# Looking through crystals that contain cobalt for a given Fermi velocity

I am looking for a crystal among 11 crystals that contain cobalt whose Fermi velocity is 7.464 ×10⁵ m/s, within 0.070 ×10⁵ m/s. Each candidate is calculated in turn with AM05 in VASP. Structural relaxation was done beforehand with PBE.

Here is the mean atomic mass of each candidate, known beforehand.

<table>
<tr><th>candidate</th><th>structure</th><th>mean atomic mass (u)</th></tr>
<tr><td>Al2CoRh</td><td>P4/mmm</td><td>53.95</td></tr>
<tr><td>Al2CoNi</td><td>P4/mmm</td><td>42.90</td></tr>
<tr><td>Co2Ru</td><td>CdI2 type</td><td>72.98</td></tr>
<tr><td>CoSi2</td><td>fluorite</td><td>38.37</td></tr>
<tr><td>Fe2CoPd</td><td>P4/mmm</td><td>69.26</td></tr>
<tr><td>CoNiPt2</td><td>Pmmm</td><td>126.95</td></tr>
<tr><td>CoPd</td><td>R-3m</td><td>82.68</td></tr>
<tr><td>FeCo</td><td>CsCl type</td><td>57.39</td></tr>
<tr><td>FeCo3</td><td>P4/mmm</td><td>58.16</td></tr>
<tr><td>Ga2Co</td><td>P4/mmm</td><td>66.13</td></tr>
<tr><td>CoPd</td><td>C2/m</td><td>82.68</td></tr>
</table>

For crystals that contain cobalt, earlier results suggest that a higher mean atomic mass mostly goes with a lower Fermi velocity, and the choice of candidates follows this.

The calculation for Ga2Co, the first candidate, gives 4.850 ×10⁵ m/s.

Since the value is too low, a lower mean atomic mass is needed. CoSi2 has 38.37 u and gives 7.459 ×10⁵ m/s.

So this is the crystal that fits the target of 7.464 ×10⁵ m/s. The search ends after two runs.